Candidates: 11 crystals that contain oxygen. Target: an elastic constant C44 of 36.0 GPa, within 4.0 GPa. Method PBEsol, code Quantum ESPRESSO 7.5, one candidate per run. From earlier calculations, the formation energy values are as follows.

| candidate | structure | formation energy (eV/atom) |
|---|---|---|
| BPO4 | I-4 | -2.4064 |
| CsNO3 | R3m | -1.1407 |
| SrMnO3 | cubic perovskite | -2.3503 |
| Ba2ZrTiO6 | P4mm | -3.3114 |
| CsClO3 | R3m | -0.8664 |
| Li2TaNbO6 | R-3 | -2.6964 |
| Na3AgO | Pm-3m | -0.6174 |
| Ca2MgO3 | P-3m1 | -2.9054 |
| Ca3PbO | Pm-3m | -1.6430 |
| Sr2MgSO6 | Fm-3m | -2.3065 |
| SrAuO2 | P4/mmm | -1.4841 |

Among crystals that contain oxygen, a higher formation energy mostly goes with a lower elastic constant C44, according to earlier results. The search uses this.

For CsNO3, the first candidate, the elastic constant C44 comes out as 4.9 GPa.

Since the value is below the target, a candidate with a lower formation energy follows: Ca3PbO, at -1.6430 eV/atom. Result: 53.1 GPa.

The straight line through the last two results reaches the target at a formation energy of about -1.4648 eV/atom, and SrAuO2 (-1.4841 eV/atom) is closest among those left. It gives 24.8 GPa.

Outcome: none. Interval for the formation energy, from the results and the search rule: -1.6430 eV/atom to -1.4841 eV/atom. Untried candidates in that interval: none. Closest result: SrAuO2, 24.8 GPa.